### How we set the volume per atom of Rh3Pb2Se2 (R-3m) by changing the pressure

What we set out to find was the pressure that brought the volume per atom of Rh3Pb2Se2 (R-3m) to 19.0 Å³ within 0.1 Å³, using PBEsol calculations in Quantum ESPRESSO. Only the settings 0, 2, 4 and 8 GPa are admissible for the calculations.

We started at 0 GPa and got 19.4 Å³. Since pressure lowers the volume per atom, and our value was too high, we went to 2 GPa next. It came out at 19.0 Å³. That fell inside the tolerance, and we were done after two runs.